### Screening crystals of two elements for a target maximum zone-centre phonon frequency without LO shift

The question addressed here is which of 12 crystals of two elements has a maximum zone-centre phonon frequency without LO shift of 254.66 cm⁻¹, within 20.00 cm⁻¹. The maximum zone-centre phonon frequency without LO shift is calculated with r2SCAN in the unnamed code, one candidate at a time.

The volume per atom of each candidate is known from earlier calculations and is listed below.

```
candidate	volume per atom (Å³)
Ni2Pt (I4/mmm)	12.30
NbCu2 (Immm)	13.70
TiAl3 (I4/mmm)	15.55
Al3Mo (Cu3Au type)	15.09
SiC (wurtzite)	10.34
FeNi2 (I4/mmm)	10.95
NbO2 (P4_2/mnm)	11.77
Rh2O3 (R-3c)	10.58
Hf3Sn (Fm-3m)	21.33
In2O3 (Pbcn)	12.34
LiMg7 (P-6m2)	22.13
NbMo (Cmme)	16.72
```

In earlier results for crystals of two elements, the volume per atom and the maximum zone-centre phonon frequency without LO shift mostly move in opposite directions: a larger volume per atom goes with a lower maximum zone-centre phonon frequency without LO shift. This is used to select candidates.

The first candidate is NbCu2, whose maximum zone-centre phonon frequency without LO shift comes out as 229.13 cm⁻¹. This is too low, so a crystal with a smaller volume per atom is taken next: Ni2Pt, whose volume per atom is 12.30 Å³. It gives 252.09 cm⁻¹. This identifies the crystal sought, after two runs.